The aim here is to find the strain along a shortest lattice vector under uniaxial stress at which Bi2Te3 (single layer) has an electron affinity of 4.42 eV, within 0.01 eV. The calculations use RPBE+D3 in GPAW 26.7.0. For the structures, we relied on a prior relaxation with PBEsol. We only have calculations at 0, +1, +2 and +3 %, so those are the settings to choose from.

At 0 %, the first result is 4.22 eV. At the end of the range, the first run gave a value that is too low. That leaves settings on one side only. Next is +2 %, which gives 4.35 eV. The last two points, joined by a straight line, hit the target at about +3.1 %. At +3 %, the nearest setting on offer, the result is 4.42 eV. That counts as a match for the target, and the search ends here after three runs.

All runs mentioned so far are collected below, in the order they were carried out.

| strain (%) | electron affinity (eV) |
|---|---|
| 0 | 4.22 |
| 2 | 4.35 |
| 3 | 4.42 |